Selecting from crystals of four elements by mean nearest-neighbour distance

Which of 11 crystals of four elements has a mean nearest-neighbour distance of 2.149 Å, within 0.030 Å? We calculate the mean nearest-neighbour distance candidate by candidate with PBEsol in VASP 6.6.1. For each candidate we already know the mean atomic mass, given below:

| candidate | structure | mean atomic mass (u) |
|---|---|---|
| CoPtRuSi6 | P-3m1 | 58 |
| AlGa2BP4 | Pm | 38 |
| Mn4Fe4CO | Pmmm | 47 |
| Al3GaSb3As | Amm2 | 74 |
| ScAl2In3N6 | P3m1 | 44 |
| Hf3Nb3CN5 | P2/m | 75 |
| Cs2NaTaS4 | Fddd | 75 |
| HfTaWN3 | P3m1 | 98 |
| NaTlH2O2 | Pm | 44 |
| V2Mn2SiGe | P4mm | 52 |
| HgGeB2C | Pmn2_1 | 61 |

For crystals of four elements, earlier results link a higher mean atomic mass with a larger mean nearest-neighbour distance in most cases. The next choice relies on this.

We start with V2Mn2SiGe. The calculation gives 2.373 Å. Too high. Next comes AlGa2BP4, with a lower mean atomic mass of 38 u. We obtain 2.168 Å. The value meets the target of 2.149 Å within the tolerance, so this crystal is the one we want.